At what biaxial strain in the (100) plane does the band gap of AgGaS2 (I-42d) reach 3.14 eV, within 0.01 eV? We answer this with r2SCAN0 calculations in VASP 6.6.1. The geometries used here come from an earlier relaxation with r2SCAN. Calculations can only be run at the following settings: 0, +1.2, +2.4 and +3.6 %.

The first run, at 0 %, gives 3.21 eV. Starting from an extreme setting gave a value above the target. That leaves only the settings on one side, and +2.4 % comes next, at 3.13 eV. That meets the tolerance, and the search finishes after two runs.